The task was to find a crystal with an ionisation energy of 5.647 eV, within 0.060 eV, among 9 sheets that contain silicon. Calculations used HSE06+D3 in VASP, one crystal after another.

The band gap of every candidate was already known from earlier calculations. Here they are.

| candidate | form | band gap (eV) |
|---|---|---|
| ScSiTe3 | single layer | 1.33 |
| SiTe2 | 2 layers | 1.93 |
| InSiTe3 | single layer | 1.49 |
| Al2Si4O11 | 2 layers | 6.22 |
| SiS | single layer | 1.08 |
| SiS2 | 2 layers | 2.28 |
| SiBiTe3 | 2 layers | 1.65 |
| YSiTe3 | 2 layers | 1.59 |
| SiSbTe3 | 4 layers | 1.10 |

We relied on a trend seen in sheets that contain silicon. Where the band gap was larger, the ionisation energy was mostly higher too. The next candidate was picked on that basis.

1. A first calculation on YSiTe3 gave an ionisation energy of 6.151 eV.
2. That was too high. So a crystal with a smaller band gap came next: SiS, with 1.08 eV. It gave 5.513 eV.
3. From the last two results, a straight line pointed to a band gap near 1.19 eV. We took SiSbTe3, whose band gap was 1.10 eV. It gave 4.962 eV.
4. The result for SiSbTe3 moved away from the target. This went against the rule of thumb. So band gap was not all that counted. The search went on. To bring the result up, the search picks a crystal with a larger band gap: InSiTe3 (1.49 eV). It gives 5.680 eV.

This was the crystal we were looking for. The search stopped.